### Finding the biaxial strain in the (0001) plane that gives GaAlAs2 (P3m1) a chosen minimum direct gap

Calculations with PBEsol in GPAW seek the biaxial strain in the (0001) plane at which the minimum direct gap of GaAlAs2 (P3m1) equals 0.784 eV, within 0.009 eV. The possible settings are -2.4, -1.6, -0.8 and 0 %. Values between them were not calculated.

The first run, at 0 %, gives 0.707 eV. A result that is too low at an extreme setting leaves settings on one side only. The search therefore continued with -1.6 %. This run gave 0.850 eV.

The last two runs define a straight line. It meets the target at about -0.86 %. The next run is at -0.8 %, the nearest setting. The result is 0.786 eV. The value is within the tolerance of the target, so the search stopped.